The minimum direct gap of ZrO2 (P4_2/nmc) is to be brought to 5.481 eV, within 0.020 eV, by choosing the strain along [001] under uniaxial stress. Calculations use G0W0@PBE in ABINIT. The geometries used here come from an earlier relaxation with PBEsol. Only the settings -2.4, -1.2, 0, +1.2 and +2.4 % are available for calculation.

A first calculation at 0 % gives 5.634 eV. Too high a value results. A second run at +2.4 % is made to find the direction and gives 5.691 eV.

The last step went the wrong way. The next run is at -1.2 %, on the other side, and gives 5.493 eV. The target is met within the tolerance. The search ends with this run.